For SnBr2F2 (Cmmm), the strain normal to the plane depends on the biaxial strain in the (010) plane. The search seeks a strain normal to the plane of 0.4 %, within 0.1 %. The calculations use the unnamed code with rVV10. Calculations are available only at -2.4, -1.2, +1.2 and +2.4 %.

The search starts at −2.4 %. This gives 0.8 %. The last result was too high. In general, a crystal that is stretched in a plane usually gets thinner across it. This led to +1.2 % as the next setting, with a result of −0.4 %. A straight line through the last two runs reaches the target at about −1.2 %. The nearest available setting is −1.2 %. It gives 0.4 %. This is within the tolerance, and the search ended.